The aim is to find the strain along [0001] under uniaxial stress that brings the density of WSiC2 (P6_3mc) to 8.48 g/cm³, within a tolerance of 0.01 g/cm³. The calculations are carried out with PBE in VASP 6.6.1. No settings other than -4.5, -3, -1.5 and 0 % could be computed in this series.

A first calculation was made at 0 %. It gave 8.31 g/cm³. The present result is too low, and because stretching a crystal usually lowers its density, the appropriate side of the range is clear. The next run, at -1.5 %, returned 8.37 g/cm³. A linear estimate from the last two results places the target near -4.3 %. The run at -4.5 %, the closest setting available, gave 8.49 g/cm³. The result agrees with the target of 8.48 g/cm³ within the tolerance, so no further runs are needed. The search took three runs.